To find the pressure that gives CaSnB2O6 (R-3) a minimum direct gap of 4.63 eV within 0.04 eV, I ran a series of PBE calculations with VASP. Only a fixed set of settings could be run, namely 0, 4, 8, 12 and 16 GPa.

The starting point was 0 GPa, where the value came out as 4.02 eV.

Since the first result, taken at the outermost setting, was too low, only one direction was left to explore. The next run used 8 GPa and returned 4.45 eV.

The last two runs, joined by a straight line, point to about 11.3 GPa. I therefore calculated at 12 GPa and obtained 4.64 eV.

With this value inside the tolerance, I ended the search, having made three runs.